Target: a density of 4.58 g/cm³ ± 0.20 g/cm³, among 14 crystals of three elements. Each density is calculated individually with rVV10 in the unnamed plane-wave code. The table below lists the known mean atomic mass for every candidate.

| candidate | mean atomic mass (u) |
|---|---|
| NbSn3S8 (P-3m1) | 59 |
| WMoTe4 (Pm) | 132 |
| BiTeF (P6_3mc) | 119 |
| Nb2Sn3S10 (C2/m) | 58 |
| HfTiO6 (Pm) | 40 |
| Nb2S3O (Pm) | 50 |
| In3Co2Au3 (P3m1) | 132 |
| NiSbS3 (C2/m) | 55 |
| TaWSe4 (P-3m1) | 113 |
| TaSn2S6 (P-3m1) | 68 |
| TaSn4S10 (P-3m1) | 65 |
| HfSnS4 (P-3m1) | 71 |
| PtMoSe4 (P2/m) | 101 |
| GePbC2 (P-6m2) | 76 |

For crystals of three elements, earlier results link a higher mean atomic mass to a higher density in most cases. This trend guides which candidate is tried next.

1. The search begins with Nb2S3O, whose density is 4.36 g/cm³.
2. That is too low, so a crystal with a higher mean atomic mass comes next: Nb2Sn3S10, with a mean atomic mass of 58 u. It gives 4.12 g/cm³.
3. Nb2Sn3S10 goes against the rule of thumb: its result is further from the target, so other factors besides the mean atomic mass matter. Since the value is too low, we choose TaSn4S10, whose mean atomic mass is higher at 65 u. The result is 4.73 g/cm³.

This is the crystal the search was looking for.